Among 11 crystals of space group Amm2, the aim was to find one with an effective electron mass of 0.930 mₑ within 0.030 mₑ. The effective electron mass was calculated for one candidate at a time with PBE in SIESTA. Prior to these calculations, the structures were relaxed with PBEsol. The table below gives the minimum direct gap for each candidate, as obtained in previous calculations.

```json
[
  {"candidate": "TaPb2BiO6", "minimum direct gap (eV)": 1.890},
  {"candidate": "BaHf2PbO6", "minimum direct gap (eV)": 3.929},
  {"candidate": "Ba2TiPbO6", "minimum direct gap (eV)": 1.142},
  {"candidate": "Zr3SiO8", "minimum direct gap (eV)": 3.484},
  {"candidate": "MgZn2CdSe4", "minimum direct gap (eV)": 1.508},
  {"candidate": "BaCaZr2O6", "minimum direct gap (eV)": 3.690},
  {"candidate": "NaLiB2Cl8", "minimum direct gap (eV)": 5.835},
  {"candidate": "Ca2ZrSnO6", "minimum direct gap (eV)": 3.271},
  {"candidate": "BaZr2PbO6", "minimum direct gap (eV)": 3.769},
  {"candidate": "ZrSnPb2O6", "minimum direct gap (eV)": 2.311},
  {"candidate": "BaSn2PbO6", "minimum direct gap (eV)": 1.500}
]
```

For crystals of space group Amm2, previous results indicated that a larger minimum direct gap was mostly accompanied by a larger effective electron mass. This trend was used to choose the next candidate.

The initial candidate, BaCaZr2O6, gave an effective electron mass of 0.774 mₑ. The result was too low, so a crystal with a larger minimum direct gap was chosen next: BaHf2PbO6, with a minimum direct gap of 3.929 eV. It gave 0.922 mₑ. This crystal was therefore the one sought, and the search ended.